### Screening of films that contain nickel for a target density of states near the Fermi level

Calculations with PBEsol in GPAW are made, candidate by candidate, to find which of 14 films that contain nickel reaches a density of states near the Fermi level of 1.02 states/eV per atom within 0.04 states/eV per atom. The table below lists the mean nearest-neighbour distance of each candidate, taken from earlier calculations.

```
candidate        crystal structure                    film  mean nearest-neighbour distance (Å)
CoNiSi4(110)              I4_1/amd                   7.6 Å                                2.304
NiCu4Ru2(001)                    –  8 Å, Ru at the surface                                2.497
NiAuPdSn(11-20)               P3m1                   8.0 Å                                2.503
Ni3B2C(001)                      –   9 Å, C at the surface                                1.879
NiCu(11-20)                   R-3m                   8.7 Å                                2.410
FeNiB2(010)                 P2_1/m                   4.5 Å                                1.926
CoNi2(0001)              CdI2 type                   6.0 Å                                2.425
CoNiSiGe(001)                 P2_1                  13.6 Å                                2.295
NiRuSiGe(001)                 P2_1                  13.9 Å                                2.363
NiPtGe2(010)                P2_1/m                   3.6 Å                                2.415
CdNiSnPb(10-10)                  –  7 Å, Pb at the surface                                2.614
Hf4NiP(101)                 P4/mcc                   6.0 Å                                2.605
NiSi2(111)                fluorite                   9.3 Å                                2.310
Ni2SiGe(010)                Pmc2_1                  11.2 Å                                2.283
```

Among films that contain nickel, a larger mean nearest-neighbour distance has mostly gone with a higher density of states near the Fermi level in earlier results. The choice of candidate is guided by this. Calculation of the first candidate, Ni3B2C(001), yields 0.52 states/eV per atom. With the result too low, Ni2SiGe(010) is calculated next, as its mean nearest-neighbour distance of 2.283 Å is larger. The value obtained is 0.50 states/eV per atom. The result for Ni2SiGe(010) moved away from the target, against the rule of thumb, so the mean nearest-neighbour distance is not all that counts. The search is continued. As the last value lies below the target, Hf4NiP(101), with a larger mean nearest-neighbour distance of 2.605 Å, follows. It yields 1.02 states/eV per atom. The crystal sought is thereby found, and no further candidates are examined.